**The electronic permittivity of crystals of space group R-3m: finding a match to a target**

Which of 9 crystals of space group R-3m has an electronic permittivity of 3.44, within 0.20? The electronic permittivity is calculated with PBE+D3(BJ) in the unnamed code, one candidate at a time. Earlier calculations give the minimum direct gap of each candidate:

```
candidate  minimum direct gap (eV)
AgBiO2                         2.0
AlCuS2                         2.0
CdCl2                          3.7
AlCuSe2                        1.7
MgCl2                          5.6
CaCl2                          5.6
ZnCl2                          4.3
HfNCl                          2.5
AlCuO2                         2.6
```

Among crystals of space group R-3m, a larger minimum direct gap mostly goes with lower values of electronic permittivity, according to earlier results. The search uses this.

For AgBiO2, the first candidate, the electronic permittivity is 6.53. This is more than the target, which points toward a larger minimum direct gap. CdCl2, with 3.7 eV, gives 3.46. This crystal is the one looked for, found after two runs.